Tuning the electron affinity of WTe2 (P6_3/mmc) by number of layers

The electron affinity of WTe2 (P6_3/mmc) is to reach 3.837 eV, within 0.006 eV, by choice of the number of layers. Runs use rev-vdW-DF2 in Quantum ESPRESSO. The available settings are limited to 1, 2, 3 and 4 layers.

At 3 layers the result is 3.921 eV. Too high, with no direction known from one run. A second run at 4 layers yields 3.960 eV. The change was in the wrong direction. A run at 2 layers yields 3.850 eV. The last step went the right way but not far enough. At 1 layer the result is 3.836 eV. This is within the tolerance. The search is complete after four runs.